Control of minimum direct gap in Zn2GeSnO6 (R3) by biaxial strain in the (0001) plane

We determine, with PBE calculations in VASP, the biaxial strain in the (0001) plane that brings the minimum direct gap of Zn2GeSnO6 (R3) to 1.43 eV within 0.01 eV. The available settings are limited to 0, +0.75, +1.5 and +2.25 %.

The search begins at 0 %, with a result of 1.70 eV. The value from the first run, at the end of the range, is too high. The search therefore continues on the one remaining side with +0.75 %, which yields 1.62 eV. From a linear estimate through the last two points, the target lies at about +2.53 %. The run at the nearest available setting, +2.25 %, gives 1.43 eV. The target value 1.43 eV is reached within the tolerance, which ends the search.